We want to find the biaxial strain in the (111) plane at which the volume per atom of CdS (zinc blende) comes to 25.375 Å³, to within 0.090 Å³, and use PBE calculations in VASP 6.6.1 for this purpose. We cannot choose the setting freely, because runs are possible only at -3, -1.5, 0, +1.5 and +3 %.

A first calculation at +3 % yields 27.016 Å³.

Our current result is too high. We know from physics that stretching a crystal usually gives it more volume. This points to 0 % as the next setting, and the calculation gives 26.095 Å³.

A linear estimate based on the last two runs places the target at roughly -2.3 %. At -3 %, the closest setting we can use, the result is 25.183 Å³.

The runs at -3 % and 0 % fall on either side of the target, so we try -1.5 % between them. This yields 25.640 Å³.

No setting meets the tolerance. The target of 25.375 Å³ falls between the results for the neighbouring settings -3 % and -1.5 %, and there is no setting between these two to try. Of the two, -3 % comes closer, giving 25.183 Å³. Interpolating linearly, we would expect the target near -2.4 %.